For GaInS3 (R3c), we look for the biaxial strain in the (0001) plane at which the volume per atom equals 21.00 Å³ within a tolerance of 0.08 Å³. The answer is found by running r2SCAN calculations in the unnamed code at several settings. The settings available for runs are -3, -1.5, 0, +1.5 and +3 %, and each run uses exactly one of them.

The initial run is made at 0 % and gives 20.20 Å³. The value so far was too low, and since stretching a crystal usually gives it more volume, the search moved to +1.5 %, which gave 20.60 Å³.

Drawing a straight line through the two most recent results puts the target at about +3.0 %. The closest setting that can be used is +3 %, which gives 21.00 Å³. The result falls within the tolerance around the target 21.00 Å³, which ended the search after three runs.